Which of 14 crystals that contain vanadium has a density of states near the Fermi level of 0.694 states/eV per atom, within 0.020 states/eV per atom? We answer this by calculating one candidate at a time with PBEsol in VASP.

Previous calculations provide the volume per atom of all candidates, and we summarise them in the table that follows.

| candidate | structure | volume per atom (Å³) |
|---|---|---|
| HfVRe | Imma | 16.2 |
| V2SeS | P-6m2 | 13.9 |
| Zr2VWN4 | Cm | 10.7 |
| V2N | CdI2 type | 10.3 |
| Ba2VInO6 | P4/mmm | 13.4 |
| ZrVSi2 | Pmn2_1 | 15.1 |
| VGeO4 | Cmmm | 9.6 |
| VWC | I-4m2 | 11.6 |
| VGe2Sn | P-4m2 | 25.3 |
| Na2HfVO4 | P4/mmm | 10.2 |
| TaVCN | R-3m | 9.8 |
| ScVNi2 | P4/mmm | 13.6 |
| V2SnC | P6_3/mmc | 13.2 |
| ZrV2C3 | I4/mmm | 10.2 |

Earlier results for crystals that contain vanadium show that those with a larger volume per atom mostly have a higher density of states near the Fermi level. This guides the choice of the next candidate.

For VGeO4, the first candidate, the density of states near the Fermi level is 0.497 states/eV per atom. The value falls short of the target. A candidate with a larger volume per atom is V2SnC (13.2 Å³), and its result is 0.743 states/eV per atom. The value exceeds the target. A candidate with a smaller volume per atom is VWC (11.6 Å³), and its result is 0.660 states/eV per atom. Here the search is closed with a negative result. The wanted crystal, aimed at 0.694 states/eV per atom, should have a volume per atom from 11.6 Å³ to 13.2 Å³, judging by the guiding rule and the data at hand. No untried candidate has a volume per atom there. Of all three runs, the one closest to the goal gave 0.660 states/eV per atom for VWC.